At what biaxial strain in the (100) plane does the volume per atom of AlWO4 (C2/m) come to 10.029 Å³, within 0.010 Å³? I answered this with r2SCAN calculations in VASP 6.6.1. For this part of the report, the only settings that could be modelled were 0, +1, +2 and +3 %.

Starting at 0 % gives a value of 9.935 Å³.

It is known that stretching a crystal usually gives it more volume. As the result up to this point was too low, this pointed towards +1 %, which gave 10.035 Å³.

This is close enough to 10.029 Å³ to meet the tolerance, and so the search ended.